Calculations with BKS in LAMMPS are used to find at which biaxial strain in the (0001) plane the mean nearest-neighbour distance of SiO2 (P6_222) comes to 1.600 Å, within 0.001 Å. Runs could be performed at -2, -1, 0, +1 and +2 % and at no other settings.

To begin with, a run at +1 % gives 1.603 Å.

The value so far was too high. Since stretching a crystal usually moves its atoms apart, the next run moved to 0 %, which gave 1.600 Å.

The result falls within the tolerance, which concluded the search.